## Selecting from crystals of space group P3m1 by bulk modulus

This section searches 14 crystals of space group P3m1 for one with a bulk modulus of 144.5 GPa, within 6.0 GPa, calculating one candidate at a time with PBEsol in Quantum ESPRESSO. Earlier calculations give the following values of volume per atom for the candidates.

```
candidate  volume per atom (Å³)
Al3Sb2As                  26.97
Ga3SbAsP                  23.64
CaMg2AsP                  22.00
Sc2AlN3                   12.95
AlBAs2                    18.10
TiSi3C4                   10.94
InBP2                     17.73
Al4Sb3As                  27.52
AlCuAg                    14.50
TiZnN2                    10.43
GaInP2                    22.65
CdHgTeS                   29.73
ZnBeSe2                   19.58
AlIn3N4                   14.14
```

Among crystals of space group P3m1, a larger volume per atom has mostly gone with a lower bulk modulus in earlier results, and the search uses this as a guide.

First comes ZnBeSe2, whose bulk modulus comes out as 70.8 GPa. For TiSi3C4, chosen for its smaller volume per atom of 10.94 Å³ after a result that was too low, the calculation gives 204.7 GPa. The last two results, joined by a straight line, point to a volume per atom of about 14.82 Å³. Taking AlCuAg (14.50 Å³), the closest remaining, gives 123.0 GPa. From a linear estimate through the last two results, the target lies near a volume per atom of 13.56 Å³. The closest remaining candidate is AlIn3N4, at 14.14 Å³, which gives 148.6 GPa. With this crystal found, the search is complete after four runs.